Target: a lattice parameter a of 5.7325 Å for Ge2Se6C (C222), tolerance 0.0200 Å. Variable: pressure. Calculations: LDA in SIESTA 5.4.2. The set of permitted settings is 0, 1.5, 3 and 4.5 GPa. Runs outside this set are not possible.

The search starts at 0 GPa, which gives 6.1834 Å.

Pressure usually shortens the lattice parameters. With the value too high, this points to 3 GPa as the next setting. Result: 5.8755 Å.

A straight line through the last two runs reaches the target at about 4.4 GPa. The nearest available setting is 4.5 GPa, which gives 5.7460 Å.

This is within tolerance of the target, and the search ends.

For reference, the runs described above are tabulated here in chronological order.

```
pressure (GPa),a (Å)
0,6.1834
3,5.8755
4.5,5.7460
```